A target band gap among crystals that contain gallium

Which of 12 crystals that contain gallium has a band gap of 0.84 eV, within 0.10 eV? We calculate the band gap for one candidate at a time, with PBE in Quantum ESPRESSO. We take the structures as relaxed with PBEsol.

The table gives the known mean atomic mass of each candidate.

```
candidate,structure,mean atomic mass (u)
Ga5InN6,P4/mmm,45.6
GaIn2Sb3,I-4m2,110.8
YSc2Ga3N6,P3m1,39.3
ScGaO3,R3c,32.5
GaTlTeSe,Fmmm,120.2
GaInCd3O6,R3m,56.2
Sc4AlGaN6,Cmmm,30.0
GaInNi4Sn2,Pmmm,82.1
GaBP2,P3m1,35.6
AlGaO3,C2/m,28.9
LuAlGa2O6,Cm,43.7
GaIn4As5,Imm2,90.4
```

We draw on earlier results for crystals that contain gallium. In these, a higher mean atomic mass mostly means a smaller band gap. That steers the choice.

GaIn4As5 goes first. It gives 0.00 eV. Too low. GaInNi4Sn2 has a lower mean atomic mass, 82.1 u. Its result is 0.00 eV. The value falls short. We choose GaInCd3O6, whose mean atomic mass of 56.2 u is lower. The calculation yields 0.00 eV. This is too low. So we pick a crystal with a lower mean atomic mass: YSc2Ga3N6, with 39.3 u. It gives 0.79 eV. This is the crystal we are looking for, so the search ends.